## A screen of crystals of three elements for a target band gap

The question here is which of 9 crystals of three elements has a band gap of 1.7 eV to within 0.1 eV. We calculate the band gap candidate by candidate with LDA, using GPAW. The mean nearest-neighbour distance of each candidate is known from earlier calculations and is listed below.

```
candidate  structure  mean nearest-neighbour distance (Å)
HfSiO4         F-43m                                 1.67
Al6AsP5           Cm                                 2.36
TiSn3O8        I-42m                                 1.95
NaNbO3          P4mm                                 2.00
Ta2HgMo      Heusler                                 2.81
InTl2I3         Cmmm                                 3.50
HfGeO4         P-4m2                                 1.93
Zn2TeSe          R3m                                 2.45
InAuSn            Cm                                 2.81
```

For crystals of three elements, earlier results indicate that the band gap is mostly smaller where the mean nearest-neighbour distance is larger. We rely on this when choosing candidates. The first candidate is HfSiO4, with a band gap of 4.7 eV. The result exceeds the target, which points to a larger mean nearest-neighbour distance. We therefore take Ta2HgMo (2.81 Å) and obtain 0.0 eV. From a linear estimate based on the last two results, the target corresponds to a mean nearest-neighbour distance near 2.40 Å. The closest remaining candidate is Al6AsP5 (2.36 Å), which yields 1.4 eV. Being below the target, this calls for a candidate with a smaller mean nearest-neighbour distance. NaNbO3, at 2.00 Å, gives 1.8 eV. This is within the tolerance of the target value, so this crystal is the one we were looking for, found after four runs.